Screening crystals that contain bismuth for a target formation energy

Here we search 13 crystals that contain bismuth for a formation energy of −0.323 eV/atom, allowing 0.070 eV/atom either way. Every calculation is an r2SCAN run in VASP 6.6.1, made for one candidate before moving on.

From earlier calculations, the mean nearest-neighbour distance of each candidate is already known, as listed below.

```
candidate	mean nearest-neighbour distance (Å)
NaSn2BiO6 (P4/mmm)	2.170
CaMg2BiN (P4/mmm)	2.444
GeBi2Te2S2 (Imm2)	2.650
LiAgBi2O6 (R3)	2.131
GeBi2Te2Se2 (R-3m)	2.905
K3Ag3Bi2 (P-6m2)	3.082
NbBiTe4 (P2_1/m)	2.862
BiSbSe3 (R3m)	2.837
SrAg2BiP (I4mm)	2.816
Mg2Bi (P-6m2)	3.103
YAl2BiO6 (P-3m1)	1.944
ZnBiS (Pnma)	2.480
CuBiO2 (Pma2)	1.970
```

Among crystals that contain bismuth, a larger mean nearest-neighbour distance has mostly gone with a higher formation energy in earlier results, and this guides which candidate to try.

We begin with CaMg2BiN, and its formation energy is found to be −0.819 eV/atom.

The target has not been reached, and so the next choice is GeBi2Te2S2, with a larger mean nearest-neighbour distance (2.650 Å). This gives −0.148 eV/atom.

From a linear estimate, a mean nearest-neighbour distance of about 2.596 Å should hit the target. Of the remaining crystals, ZnBiS is closest at 2.480 Å, and its result is −0.328 eV/atom.

This crystal is therefore the one we wanted, found after three runs.